To find a crystal with a work function of 5.32 eV, within 0.03 eV, among 10 sheets that contain tungsten, we calculate the work function of the candidates one by one, with PBEsol in VASP 6.6.1.

Before choosing, we list the mean nearest-neighbour distance of each candidate, which earlier calculations have already provided.

```
candidate  mean nearest-neighbour distance (Å)
TaWTe2S2                                2.5208
ReWO4                                   2.0367
TiWTe4                                  2.7247
HfWS4                                   2.4351
CrWPb2Te6                               2.7620
NbWSe3S                                 2.4804
WMo3S12                                 2.2427
PtWSe2S2                                2.4399
Pt2WS6                                  2.3838
W2Se3S                                  2.4608
```

We are guided by earlier results for sheets that contain tungsten, in which those with a larger mean nearest-neighbour distance mostly show a smaller work function.

First we calculate PtWSe2S2 and obtain 5.08 eV. We are below the target, so we move to a smaller mean nearest-neighbour distance and take Pt2WS6 (2.3838 Å). The result is 4.96 eV. Pt2WS6 did not behave as the rule of thumb predicts, since its result moved away from the target. So the mean nearest-neighbour distance is not everything, and we continue. Since the value is too low, we pick a candidate with a smaller mean nearest-neighbour distance. That is WMo3S12, at 2.2427 Å, which yields 5.32 eV. This crystal satisfies the requirement, and we can stop after three runs.